Matching a target band gap within crystals that contain chlorine

Among 14 crystals that contain chlorine, the aim is to find one whose band gap is 5.027 eV, within 0.200 eV. Each candidate is calculated in turn with PBEsol using SIESTA.

Earlier calculations provide the formation energy for all candidates, shown in the table.

```json
[
  {"candidate": "Na2Co3P2Cl2 (C2/c)", "formation energy (eV/atom)": -0.4787},
  {"candidate": "Li4H8I3ClO4 (Pm)", "formation energy (eV/atom)": -1.3619},
  {"candidate": "CsRbLi4Cl6 (C2/m)", "formation energy (eV/atom)": -2.0699},
  {"candidate": "Ta2Cl (C2/m)", "formation energy (eV/atom)": -0.1643},
  {"candidate": "K2Na4MnCl8 (I4/mmm)", "formation energy (eV/atom)": -1.8525},
  {"candidate": "K2PbClF6 (Fm-3m)", "formation energy (eV/atom)": -1.9617},
  {"candidate": "Mg4Cr4P4BrCl3 (Imm2)", "formation energy (eV/atom)": -0.3734},
  {"candidate": "CsKICl (P4/mmm)", "formation energy (eV/atom)": -1.9465},
  {"candidate": "Cs2NaYCl6 (Fm-3m)", "formation energy (eV/atom)": -2.3963},
  {"candidate": "Li4AgCl5 (I4/mmm)", "formation energy (eV/atom)": -1.6916},
  {"candidate": "RbBa2PCl2 (P-6m2)", "formation energy (eV/atom)": -1.8734},
  {"candidate": "KICl2 (R-3m)", "formation energy (eV/atom)": -1.3213},
  {"candidate": "RbGeCl3 (P2_1/m)", "formation energy (eV/atom)": -1.5775},
  {"candidate": "K2PdCl4 (P4/mmm)", "formation energy (eV/atom)": -1.5655}
]
```

The choice is guided by a trend seen in earlier results for crystals that contain chlorine: those with a higher formation energy mostly show a smaller band gap.

The calculation for Na2Co3P2Cl2, the first candidate, gives 0.000 eV.

Too low, so Cs2NaYCl6 is tried next, with a lower formation energy of −2.3963 eV/atom. Its result is 4.957 eV.

With this result the target is met, and the search among the crystals is complete.